# Choice of a crystal with a prescribed shear modulus from crystals of space group P4/nmm that contain nitrogen

Which of 13 crystals of space group P4/nmm that contain nitrogen comes to a shear modulus of 128 GPa, within 3 GPa? Calculations with MACE-MPA-0 in MACE, made one candidate at a time, answer this. Earlier calculations provide the following values of the formation energy for the candidates.

| candidate | formation energy (eV/atom) |
|---|---|
| TaNbN | −0.74 |
| CrMoN | −0.31 |
| SrTiN2 | −1.42 |
| TaCrN | −0.81 |
| ZrNbCN | −1.17 |
| HfTaN | −0.81 |
| TiVN | −1.21 |
| CrWN | −0.22 |
| HfTiN2 | −1.79 |
| NbCr2WN2 | −0.51 |
| ScInN2 | −0.81 |
| ZrHfN2 | −1.78 |
| YScN2 | −1.79 |

For crystals of space group P4/nmm that contain nitrogen, earlier results indicate that the shear modulus is mostly lower where the formation energy is higher. I chose the candidates accordingly.

1. I began with ScInN2, which gave 102 GPa.
2. As the result was below the target, the next candidate needed a lower formation energy. TiVN, with −1.21 eV/atom, gave 119 GPa.
3. From the last two results, a linear estimate pointed to a formation energy of about −1.42 eV/atom. Among the remaining candidates, SrTiN2 was closest, with −1.42 eV/atom, and its result was 41 GPa.
4. SrTiN2 did not follow the expected trend, and its result lies further from the target. Factors other than the formation energy evidently play a part. To bring the value up, I chose HfTiN2, whose formation energy is lower at −1.79 eV/atom. Its result was 137 GPa.
5. I estimated the required formation energy at about −1.76 eV/atom with a straight line through the last two points. ZrHfN2, at −1.78 eV/atom, was the closest match left and gave 128 GPa.

This crystal is the one that was sought, and the search ended after five runs.